# BaClF (P4/nmm): choice of pressure for a target Debye temperature

The target is a Debye temperature of 254.6 K for BaClF (P4/nmm), with a tolerance of 1.0 K. The setting varied is pressure. Each run is a PET-OMAD-S calculation in UPET. The choice of setting is limited to 0, 1.5, 3 and 6 GPa.

At 0 GPa, the first result is 237.1 K. An extreme setting was tried first. The value it gave was too low. Only one direction is left open. With 3 GPa, the value is 253.9 K. That is within the allowed distance from 254.6 K. The search is complete.